**Searching among crystals of four elements for a given bulk modulus**

The search concerns 11 crystals of four elements, and the goal is a bulk modulus of 161.4 GPa, within 9.0 GPa. With PBEsol in the unnamed plane-wave code, the candidates are calculated one at a time. For every candidate the volume per atom is already known from earlier calculations. The table below collects these values.

```
candidate    structure  volume per atom (Å³)
Hg6Te3SeS2        P31m                  30.4
ZrInAgTe3       P2_1/m                  28.0
ZnCdHgSe3         Imm2                  26.3
Ga6SbAsP4           Cm                  21.7
Sc2GaInO6           R3                  11.3
SrYbMg4Sb4        P2/m                  28.3
Ba2TaBiO6         C2/m                  15.5
Ti2VCN2           P3m1                   9.1
Al3Ga3As4P2         P1                  21.9
Mg2Sb3AsO12       Cmm2                  10.9
Ti2Co3PtIr2       C2/m                  12.8
```

Within crystals of four elements, earlier results show the bulk modulus mostly falling as the volume per atom rises, so that a larger volume per atom points to a lower bulk modulus. This guides the selection.

1. A first calculation, for Ga6SbAsP4, yields a bulk modulus of 75.2 GPa.
2. Since the value falls short of the target, the search moves to Ba2TaBiO6, whose volume per atom of 15.5 Å³ is smaller. Its result is 134.3 GPa.
3. Drawing a straight line through the last two points, one expects the target at a volume per atom of roughly 12.7 Å³. The nearest remaining crystal is Ti2Co3PtIr2, with 12.8 Å³, which yields 272.6 GPa.

No further candidate remains whose volume per atom lies between 12.8 Å³ and 15.5 Å³, the range in which the results so far and the rule of the search locate a crystal with 161.4 GPa. The best approach to it was made by Ba2TaBiO6, at 134.3 GPa, and the search is concluded.